The runs below seek the pressure at which ZrCl4 (P2/c) has a mean nearest-neighbour distance of 2.390 Å, within 0.002 Å. All of them were carried out with PBE+D3(BJ) in VASP. Runs can be carried out at 0, 2, 4 and 8 GPa and at no other settings.

The first run, at 0 GPa, gives 2.395 Å.

The value so far was too high, and since pressure usually brings the atoms closer together, the search moved to 4 GPa, which gave 2.375 Å.

Because the values at 0 GPa and 4 GPa lie on either side of the target, the next point is chosen at 2 GPa, between them. It gives 2.384 Å.

No setting met the tolerance. 0 GPa and 2 GPa are neighbouring settings whose results lie on either side of the target of 2.390 Å, but neither comes close enough. The closer of the two is 0 GPa, with 2.395 Å, and a straight line between the two results reaches the target at about 0.9 GPa.